The thickness of a hydrogen-capped film with (11-20) faces is sought at which the electron affinity of Ge (P6_3/mmc) reaches 3.366 eV, within 0.050 eV. This is answered by calculations with PBE in GPAW. Available settings: 4.1, 8.1, 12.2 and 16.2 Å. No other settings can be run.

First, 4.1 Å is tried. It gives 2.773 eV.

Too low a value was returned by the first run. That run had been made at an extreme setting. For this reason the remaining candidates all lie on one side, and 8.1 Å is taken next. The result is 3.365 eV.

The tolerance is met, so no further runs are needed.